Among 16 crystals that contain aluminium, one is sought whose elastic constant C33 lies within 7.0 GPa of 149.3 GPa. Candidates are calculated one after the other, using PET-OMat-S in UPET.

Earlier calculations give the formation energy of each candidate. They are listed below.

| candidate | structure | formation energy (eV/atom) |
|---|---|---|
| Ti3Ta3Al2 | R32 | -0.179 |
| Al3InN4 | P4/mmm | -0.711 |
| ZnAl6Hg | P4/mmm | 0.097 |
| MgAl3Si8 | R-3m | 0.191 |
| Al10CoW | R-3 | -0.115 |
| Al5CoNi | R3m | -0.197 |
| HfNbAlC | P-3m1 | -0.626 |
| AlCuPt | P3m1 | -0.363 |
| Zn2AlCu3 | P4/mmm | -0.141 |
| AlInCoCu | P4mm | -0.141 |
| Al3CoCu2 | P4/mmm | -0.343 |
| Al3Cu2Rh | P4/mmm | -0.497 |
| AlInP2 | P3m1 | -0.401 |
| Nb3AlN4 | P-6m2 | -1.033 |
| Cs3NbAl2Ge3 | P-62m | 0.161 |
| Al2InAs3 | P3m1 | -0.373 |

Earlier data on crystals that contain aluminium link the formation energy to the elastic constant C33. A higher formation energy there mostly means a lower elastic constant C33. This directs the search.

The first run is for Al3InN4. Its elastic constant C33 is 277.2 GPa. The result is above the target. The next candidate should have a higher formation energy. Al3Cu2Rh, at -0.497 eV/atom, gives 197.4 GPa. This is too high. A crystal with a higher formation energy is next: AlInP2, with -0.401 eV/atom. It gives 145.2 GPa. The crystal meets the target. No further candidates are needed.